The aim is to find, among 12 crystals that contain zinc, one whose longitudinal speed of sound is 4.069 km/s within 0.100 km/s. Candidates are done one at a time, with PET-MAD-S 1.6 in UPET.

The candidates and their known mean atomic mass are as follows:

| candidate | structure | mean atomic mass (u) |
|---|---|---|
| Ba2ZnH6 | I4/mmm | 38.5 |
| Zn4TeSe3 | Cm | 78.3 |
| ZnHg2Te3 | Cc | 141.6 |
| Zn3HgTe2Se2 | Cm | 101.2 |
| K2MgZnF6 | Fm-3m | 28.2 |
| Rb2K2ZnP2 | R3m | 53.8 |
| MgZnHF3 | Cmcm | 24.6 |
| Zn2AlAgSe3S | Cm | 66.8 |
| CaZnCu4 | Cmmm | 59.9 |
| ZnCdW2O8 | P2 | 56.1 |
| Zn2C | Pnnm | 47.6 |
| Li2Zn2SbP | P-4m2 | 49.6 |

In crystals that contain zinc, mean atomic mass and longitudinal speed of sound mostly move in opposite directions, according to earlier results. So a higher mean atomic mass points to a lower longitudinal speed of sound. This guides the choice.

The first calculation, for K2MgZnF6, gives 6.264 km/s. This is above the target. A candidate with a higher mean atomic mass is needed, and Zn3HgTe2Se2 (101.2 u) is chosen. It gives 3.534 km/s. A linear estimate from the last two results gives a mean atomic mass of about 86.9 u. The nearest remaining candidate is Zn4TeSe3, with 78.3 u. Its result is 4.150 km/s. This is the crystal that was sought. The search ends.